The target is an effective hole mass of 0.28 mₑ, within 0.05 mₑ, among 11 crystals of space group Amm2. Each candidate is calculated in turn with AM05, using SIESTA 5.4.2.

Below, the band gap of each candidate is given as found in earlier calculations.

```
candidate     band gap (eV)
Al4AsP3               1.256
KLaZr2O6              3.050
CaTiO3                2.165
ZnCd3Te2Se2           0.591
PbTiO3                1.934
Li2NbSbO6             1.171
Mg4GaInAg2S8          1.920
BaTiO3                2.138
ZnCd3TeSe3            0.736
NbPb2BiO6             1.688
ZnCd3Te3Se            0.750
```

Among crystals of space group Amm2, a larger band gap has mostly gone with a larger effective hole mass in earlier results, and the search uses this to choose. For PbTiO3, the first candidate, the calculation gives 0.45 mₑ. Too high a value calls for a smaller band gap. The candidate NbPb2BiO6, with 1.688 eV, is calculated next and gives 0.61 mₑ. With NbPb2BiO6, the result moves the wrong way, which shows that band gap alone does not decide the outcome. Since the result exceeds the target, Al4AsP3 follows, its band gap being smaller at 1.256 eV. The result is 0.30 mₑ. That value meets the target of 0.28 mₑ, so this crystal is the one looked for.